## On the choice of biaxial strain in the (001) plane that gives TiVO4 (Pc) a desired volume per atom

For TiVO4 (Pc), the aim is to find the biaxial strain in the (001) plane at which the volume per atom comes to 10.78 Å³ within 0.02 Å³. Calculations with PET-OMat-S, carried out in UPET, settle the matter. Only the settings 0, +0.75, +1.5 and +2.25 % are open to calculation, which means that the value in question has to be located within this fixed set.

The search opens with a run at 0 %, which gives 10.55 Å³. It is known that stretching a crystal usually gives it more volume. With the current value too low, this fixes the side on which the search must continue, and the run with +1.5 % returned 10.77 Å³. The value is within the tolerance, so the search stops at this point.